### Selecting from films that contain caesium by their work functions

Calculations with PBE, carried out in VASP for one candidate after another, are used to find which of 8 films that contain caesium has a work function of 3.190 eV within 0.050 eV.

For every candidate the mean nearest-neighbour distance is already known from earlier calculations. The table below collects these values.

```json
[
  {"candidate": "Cs2K(110)", "crystal structure": "–", "film": "11 Å, Cs at the surface", "mean nearest-neighbour distance (Å)": 4.5392},
  {"candidate": "Cs2Mo(001)", "crystal structure": "Pnma", "film": "12.6 Å", "mean nearest-neighbour distance (Å)": 4.0274},
  {"candidate": "Cs2ZrAsP(100)", "crystal structure": "Immm", "film": "7.8 Å", "mean nearest-neighbour distance (Å)": 2.9441},
  {"candidate": "Cs2TaCl6(111)", "crystal structure": "Fm-3m", "film": "6.1 Å", "mean nearest-neighbour distance (Å)": 2.6933},
  {"candidate": "Cs2WCl6(111)", "crystal structure": "Fm-3m", "film": "12.2 Å", "mean nearest-neighbour distance (Å)": 2.6778},
  {"candidate": "CsRb(110)", "crystal structure": "CsCl type", "film": "12.2 Å", "mean nearest-neighbour distance (Å)": 5.0636},
  {"candidate": "CsK3(111)", "crystal structure": "–", "film": "12 Å, Cs at the surface", "mean nearest-neighbour distance (Å)": 4.5427},
  {"candidate": "CsNaAu2(110)", "crystal structure": "P4/mmm", "film": "11.1 Å", "mean nearest-neighbour distance (Å)": 3.1705}
]
```

Among films that contain caesium, a larger mean nearest-neighbour distance has mostly gone together with a smaller work function in earlier results, and the search makes use of this.

The search starts with Cs2ZrAsP(100). Its work function is 2.850 eV. The result lies below the target. The next candidate therefore has a smaller mean nearest-neighbour distance, namely Cs2WCl6(111) at 2.6778 Å, and gives 3.818 eV. A straight line through the last two results puts the target at a mean nearest-neighbour distance of about 2.8506 Å. Of the crystals left, Cs2TaCl6(111) comes nearest, at 2.6933 Å, and gives 3.191 eV. That matches the target of 3.190 eV within the tolerance, so this is the crystal that was looked for.